Our goal is a crystal with a density of 11.464 g/cm³, within 0.300 g/cm³, chosen from 11 crystals that contain nitrogen. The calculations use LDA in SIESTA 5.4.2, and we run them for one candidate at a time.

To guide the search, we can use the mean atomic mass, which is known for all candidates. Here it is:

| candidate | structure | mean atomic mass (u) |
|---|---|---|
| Zr2VN3 | P-6m2 | 45.90 |
| MoN | P6_3mc | 54.98 |
| Ga4AsPN2 | Imm2 | 51.60 |
| Sc2AlN3 | C2/m | 26.49 |
| TiPN3 | Amm2 | 24.17 |
| ZnGeN2 | P-6m2 | 41.51 |
| Al3BN4 | Cm | 18.47 |
| YSc3In2N6 | C2/m | 44.79 |
| TiNbN2 | P4/mmm | 42.20 |
| Hf5NbN6 | P-3m1 | 89.12 |
| Si3N4 | P31c | 20.04 |

Let us use what is already known about crystals that contain nitrogen. For these crystals, earlier results show that a higher mean atomic mass mostly comes with a higher density, and this helps us decide which candidate to try.

We start with Ga4AsPN2, whose density comes out as 4.484 g/cm³.

Too low. So the next pick has a higher mean atomic mass. Hf5NbN6, with 89.12 u, gives 13.425 g/cm³.

Since the value exceeds the target, the next candidate should have a lower mean atomic mass. The calculation for MoN, whose mean atomic mass is 54.98 u, gives 9.382 g/cm³.

Here the search stops without a result. If we follow the rule that guided it and look at the values gathered so far, the mean atomic mass we are after should be between 54.98 u and 89.12 u. No untried candidate sits inside those bounds. Of all the crystals we computed in three runs, Hf5NbN6 came closest, with a value of 13.425 g/cm³.